## Progress on adjusting biaxial strain in the (010) plane to bring the minimum direct gap of Sn5Se7S3 (Cm) to a target value

For Sn5Se7S3 (Cm), the task is to tune the biaxial strain in the (010) plane until the minimum direct gap is 0.729 eV, within 0.004 eV. Each setting is calculated with PBE+D3(BJ) in GPAW 26.7.0 with local orbitals. The available settings are 0, +0.8, +1.6 and +2.4 %, and any answer must come from this list.

A first run at +0.8 % yields 0.705 eV. The value is below the target. With only one point we cannot yet see the direction, so the next run was at 0 %, giving 0.669 eV.

A linear estimate from the two most recent runs gives about +1.33 %. The nearest available setting is +1.6 %, which yields 0.731 eV. This result is inside the tolerance, so the search is complete.